The aim is to identify which of 14 crystals that contain tin has a band gap of 1.9 eV, within 0.1 eV. The band gap is calculated for one candidate at a time with mBJ in VASP. These calculations start from structures relaxed with a different method, HSE06.

The mean atomic mass is known for all candidates, as shown in the table.

| candidate | structure | mean atomic mass (u) |
|---|---|---|
| Sn2Bi2O7 | Fd-3m | 70 |
| SnPb3O4 | I4mm | 101 |
| Ti2SnPbO6 | I4mm | 52 |
| SrSnO3 | I4/mcm | 51 |
| SnSe2 | I-42d | 92 |
| SrCaSn2O6 | P4/mmm | 46 |
| BaCaSn2O6 | P4/mmm | 51 |
| Li8GeSnO8 | Amm2 | 21 |
| Li8SnPbO8 | Amm2 | 28 |
| BaSnO3 | cubic perovskite | 61 |
| Cd2Sn2AsP3 | C2 | 79 |
| ZrSnO4 | I-4m2 | 46 |
| SrSnO3 | Imma | 51 |
| Li8SiSnO8 | Amm2 | 18 |

For crystals that contain tin, earlier results indicate that the band gap is mostly smaller where the mean atomic mass is higher. The candidates are chosen on this basis.

A first calculation for BaSnO3 gave a band gap of 2.3 eV. Since the value was above the target, Sn2Bi2O7 was tried next, with a higher mean atomic mass of 70 u. The result was 4.0 eV. Contrary to expectation, Sn2Bi2O7 gave a result further from the target, so the mean atomic mass cannot serve as the sole guide. Further candidates are considered. As the last result is too high, SnPb3O4, with a higher mean atomic mass (101 u), was calculated next and gave 1.9 eV. This is within the tolerance of the target, so this crystal is the one sought, and the search was ended after three runs.